### Biaxial strain in the (0001) plane as a means to set the minimum direct gap of GeBiSb3Te7 (P3m1)

At which biaxial strain in the (0001) plane does the minimum direct gap of GeBiSb3Te7 (P3m1) come to 0.20 eV, within 0.01 eV? This is answered with LDA in GPAW. These calculations start from structures relaxed with r2SCAN+rVV10. Runs are available only at -1.5, -0.75, 0, +0.75 and +1.5 %.

At 0 %, the first run gives 0.28 eV. This is above the target. A second run, at +0.75 %, is needed to find the direction. It gives 0.23 eV.

A linear estimate from the last two runs puts the target near +1.20 %. The closest available setting is +1.5 %, which gives 0.19 eV. The result is close enough to the target. The search took three runs.

The table below lists all runs in the order in which they were made.

```
strain (%)  minimum direct gap (eV)
0                              0.28
0.75                           0.23
1.5                            0.19
```